At which biaxial strain in the (0001) plane does Sn3Se5S (R3) have a band gap of 1.01 eV? A deviation of up to 0.01 eV is accepted. The search uses HSE06@PBE calculations run in GPAW. Before these calculations, all structures were relaxed with PBE+D3(BJ). No runs can be made at settings other than -1.5, -0.75, 0, +0.75 and +1.5 %.

The first setting is -0.75 %. It yields 1.11 eV. The result lies above the target. The direction of change is not yet known. A second run follows at 0 %. It gives 1.07 eV. The direction was right. The step was too short. A run at +1.5 % follows and gives 0.93 eV. By a straight line through the last two points, the target lies near +0.64 %. +0.75 % is the nearest setting available. It yields 1.01 eV. The target of 1.01 eV is met within the tolerance. The search stops here.

All runs from this protocol are collected in the following table. They appear in the order of execution.

| strain (%) | band gap (eV) |
|---|---|
| -0.75 | 1.11 |
| 0 | 1.07 |
| 1.5 | 0.93 |
| 0.75 | 1.01 |